Finding the biaxial strain in the (0001) plane that gives Al5Co2 (P6_3/mmc) a target mean nearest-neighbour distance

We search for the biaxial strain in the (0001) plane that brings the mean nearest-neighbour distance of Al5Co2 (P6_3/mmc) to 2.405 Å within 0.002 Å, using PBEsol in VASP 6.6.1. Runs are available at 0, +0.8, +1.6 and +2.4 % and at no other setting.

A first calculation at 0 % gives 2.365 Å. It is known that stretching a crystal usually moves its atoms apart. As the present result is too low, the search continues with +0.8 % and finds 2.378 Å. A straight line through the two latest points meets the target near +2.46 %. At +2.4 %, the closest available setting, we obtain 2.404 Å. The result lies within the tolerance, which ends the search after three runs.